The question addressed was at which biaxial strain in the (001) plane the density of Ga2In2SbAs3 (Pm) attains 5.52 g/cm³, within 0.01 g/cm³. It was answered by PET-MAD-S 1.6 calculations performed with UPET 0.3.1. Only the settings 0, +1, +2 and +3 % can be used for the runs.

Initially, +2 % was used, and 5.36 g/cm³ was obtained. So far the result is too low. It is known that stretching a crystal usually lowers its density. Accordingly, +1 % is chosen as the next setting, and 5.44 g/cm³ is obtained. According to a straight line through the last two runs, the target lies at about 0.0 %. The closest setting available, 0 %, gave 5.52 g/cm³. The tolerance is met, and the search is concluded with three runs in total.